## Progress report: searching films that contain gallium for a chosen minimum direct gap

Using PBEsol in VASP, we calculate the minimum direct gap of 11 films that contain gallium one at a time until we find one at 0.56 eV, within 0.08 eV. For each candidate, the mean nearest-neighbour distance is known from previous calculations, as listed below.

```
candidate         crystal structure                    film  mean nearest-neighbour distance (Å)
GaSb(10-10)                       –  8 Å, Sb at the surface                                2.612
GaAlP2(11-20)                   R3m                   7.7 Å                                2.332
AlGa4As4P(100)                 Imm2                   8.0 Å                                2.397
GaInAsP(010)                     Pm                   6.1 Å                                2.420
ScGa2InO6(10-10)              P-3m1                   8.6 Å                                1.950
Al2GaSb3(010)                    Cm                  19.6 Å                                2.651
GaIn2As2P(010)                 Imm2                   8.3 Å                                2.503
GaIn2Sb3(100)                 I-4m2                   9.0 Å                                2.736
LiGaO2(11-20)                  R-3m                   5.8 Å                                1.913
GaN(001)                          –  8 Å, Ga at the surface                                2.088
ScGaO3(100)                    C2/m                   6.3 Å                                1.881
```

Within films that contain gallium, earlier results link a larger mean nearest-neighbour distance to a smaller minimum direct gap in most cases. This relation shapes the choice of candidates.

The first candidate is GaIn2As2P(010), and its minimum direct gap comes out as 0.81 eV. The target lies lower, so we went to a crystal with a larger mean nearest-neighbour distance: GaSb(10-10), at 2.612 Å, which gives 0.63 eV. With this value inside the tolerance, the search is complete and this crystal is the answer.